The biaxial strain in the (001) plane at which Ba2TiTaO6 (P4/mmm) reaches the wanted volume per atom

In this part we want to find the biaxial strain in the (001) plane at which the volume per atom of Ba2TiTaO6 (P4/mmm) reaches 13.31 Å³, within 0.01 Å³. To answer this we ran calculations with PBEsol in Quantum ESPRESSO. The calculations could be done at -0.5, 0, +0.5 and +1 % only.

The first run, at -0.5 %, gives 13.04 Å³.

Our current value is too low. From physics we expect that stretching a crystal usually gives it more volume. Following that, we chose 0 %, and it gave 13.13 Å³.

Following a straight line through the two latest points, the target should be at roughly +1.00 %. At +1 %, the closest setting available, we get 13.31 Å³.

This is close enough to 13.31 Å³, and we are done after three runs.